### A search over crystals of three elements for a given volume per atom

We want to find, among 10 crystals of three elements, one with a volume per atom of 12.6 Å³, give or take 0.8 Å³. I calculate the volume per atom with PET-OMat-S+D3(BJ) in UPET for one candidate after the other. Below, each candidate is listed with its mean atomic mass, which was known beforehand.

```
candidate,structure,mean atomic mass (u)
ZrPtSi,half-Heusler,104.8
BiSb3Te6,R-3m,134.0
MoTe4Br,P-1,114.4
FeSeS,P2/m,55.6
SnPbBr6,R3,100.7
HfSiO4,Cmmm,45.1
Al2SeS,P6_3mc,41.2
MgZn4O5,I-4m2,36.6
Ga7Sb3As4,R3m,82.4
In2Si2O7,C2/m,36.2
```

For crystals of three elements, earlier results suggest that the mean atomic mass and the volume per atom mostly rise together: a higher mean atomic mass tends to mean a larger volume per atom. I chose the candidates with this in mind. I started with Al2SeS, which gave 23.0 Å³. The value is too high, so the next choice was In2Si2O7, whose mean atomic mass is lower at 36.2 u. It came out at 12.2 Å³. That matches the target of 12.6 Å³ within the tolerance, so this is the crystal I was looking for. It took two runs to find it.